Determination of the share of La replaced by Y at which LaAlO3 (cubic perovskite) reaches a specified mean nearest-neighbour distance

At which share of La replaced by Y does the mean nearest-neighbour distance of LaAlO3 (cubic perovskite) come to 2.0503 Å, to within 0.0030 Å? Calculations with MACE-MPA-0+D3(BJ) in MACE 0.3.16 are used to answer this. Calculations are available only at the following settings: 0, 25, 50, 75 and 100 %.

A first calculation at 50 % returns 2.0216 Å. Being too low, this value calls for a second run, since the direction cannot be inferred from one point. At 0 % the result is 2.0515 Å. This is close enough to the target of 2.0503 Å to satisfy the tolerance. The search therefore ends, having required two runs.